The aim is to find, among 12 crystals that contain gallium, a crystal whose longitudinal speed of sound equals 6.329 km/s to within 0.100 km/s. Candidates are evaluated successively by PBE calculations with VASP.

Previously calculated values of the mean nearest-neighbour distance are available for all candidates and are reported in the table that follows.

| candidate | structure | mean nearest-neighbour distance (Å) |
|---|---|---|
| Ru3GaC | Pm-3m | 2.18 |
| AlGa2Sb3 | I-4m2 | 2.69 |
| Ga2PN | Pmc2_1 | 2.09 |
| AlGaIn2As4 | P-4m2 | 2.55 |
| Al2GaInSb4 | Pmm2 | 2.71 |
| Li2LaGa | Heusler | 2.98 |
| Al2Ga3Sb2As3 | I-4m2 | 2.55 |
| LuAlGa2O6 | R3 | 1.96 |
| GaAs | rock salt | 2.70 |
| Zn3Ga2O6 | R3m | 1.98 |
| Al3GaP2N2 | Pm | 2.05 |
| GaP | rock salt | 2.58 |

Earlier results for crystals that contain gallium show that those with a larger mean nearest-neighbour distance mostly have a lower longitudinal speed of sound. This tendency guides the choice of candidates. We begin with AlGa2Sb3, for which the longitudinal speed of sound comes out as 4.168 km/s. This result is too low, so a crystal with a smaller mean nearest-neighbour distance is chosen next: Ga2PN, with a mean nearest-neighbour distance of 2.09 Å. It gives 6.383 km/s. This identifies the crystal sought, and no further candidates need to be examined.